## Which of the crystals that contain tin has the wanted effective electron mass

This search looks among 12 crystals that contain tin for an effective electron mass of 0.195 mₑ, within 0.020 mₑ, calculating one candidate at a time with PBE in VASP. PBEsol was used beforehand to relax the crystal structures. Each candidate's band gap, known from earlier calculations, is given in the following table.

\begin{tabular}{lrr}
\hline
candidate & structure & band gap (eV) \\
\hline
Si5SnC6 & Cm & 0.9 \\
CdSnO3 & C2/m & 0.8 \\
HfSiSn2O8 & Pmmm & 1.7 \\
Na4SnO4 & P-1 & 2.2 \\
Li2CdSnS4 & Pmn2\_1 & 2.1 \\
ZnSn2F6 & Immm & 3.0 \\
ZrHf2SnO8 & Pmm2 & 2.6 \\
SiGe4SnN8 & R3m & 1.6 \\
HfSnPb2O6 & P4/mmm & 2.5 \\
SnSiO4 & C2 & 2.6 \\
TiSiSn2O8 & P3m1 & 3.0 \\
TiSi2SnO8 & P3m1 & 3.4 \\
\hline
\end{tabular}

Earlier results for crystals that contain tin show that those with a larger band gap mostly have a larger effective electron mass, and this guides the choice. TiSi2SnO8 is the first candidate. Its effective electron mass is 1.087 mₑ. Since the result is too high, CdSnO3 is chosen for its smaller band gap (0.8 eV). It gives 0.203 mₑ. That value lies within the tolerance, and the search among crystals ends here after two runs.